The mean nearest-neighbour distance of CaLi2GeO4 (I-42m) is to be brought to 1.8901 Å (tolerance 0.0008 Å) by varying the biaxial strain in the (001) plane. Each run uses PBEsol in VASP. Runs can be set up at -1.5, -1, -0.5 and 0 %. Intermediate settings are not possible.

Starting at −1 %, the result is 1.8847 Å. With the value too low, −0.5 % is taken next, since stretching a crystal usually moves its atoms apart. Obtained: 1.8884 Å. Still short of the target. Next run further on, at 0 %: 1.8924 Å. Search ended without a match. The results for −0.5 % and 0 %, which are neighbouring settings, lie on either side of 1.8901 Å, both outside tolerance. −0.5 % is closest at 1.8884 Å. Interpolated setting for the target: about −0.29 %.